Task: find, among 11 crystals that contain cadmium, a crystal whose formation energy is −1.2193 eV/atom (tolerance 0.0500 eV/atom). Method: SevenNet-l3i5, program: SevenNet 0.13.0, one candidate per run. The following table lists the volume per atom of each candidate, known from earlier calculations.

| candidate | structure | volume per atom (Å³) |
|---|---|---|
| Zn3CdO4 | Amm2 | 14.117 |
| CdSnN2 | P3m1 | 16.444 |
| AlTlCdTe4 | I-4 | 35.712 |
| Mg2Zn2Cd2SO5 | Cm | 15.075 |
| ScCd | CsCl type | 22.320 |
| Ga2CdSnO6 | P-6m2 | 13.204 |
| KCdF3 | cubic perovskite | 17.858 |
| CdCuO2 | R3m | 14.309 |
| CdCu2GeTe4 | Ama2 | 29.460 |
| CdSnAs2 | I-42d | 29.490 |
| Cd2Ru2O7 | Fd-3m | 12.261 |

Within crystals that contain cadmium, earlier results show that candidates with a larger volume per atom mostly have a higher formation energy. The next candidate is chosen accordingly. The first candidate is ScCd. Its formation energy comes out at −0.3035 eV/atom. To lower the result, Ga2CdSnO6 is taken next, with a smaller volume per atom of 13.204 Å³. It gives −1.1890 eV/atom. The tolerance is met, and the search ends with this crystal.